The aim was a maximum gap near the Fermi level of 1.162 eV for GaIn3P4 (P-43m), within 0.030 eV, by varying the share of P replaced by Te. Calculations used r2SCAN in VASP 6.6.1. Only 0, 6.25, 12.5 and 25 % are available as settings for the runs.

The run at 12.5 % gives 0.790 eV. The value falls short of the target. A second run at 25 % gives 0.304 eV.

A straight line through the last two runs reaches the target at about 2.9 %. The nearest available setting is 0 %, which gives 1.224 eV. The target lies between the results at 0 % and 12.5 %. The next run is at 6.25 %, between the two. It gives 1.069 eV. Neither 0 % nor 6.25 % gives a result within the tolerance, although the two settings are neighbours and the target of 1.162 eV lies between their results. The best result is 1.224 eV, for 0 %. A straight line through both results reaches the target at roughly 2.5 %.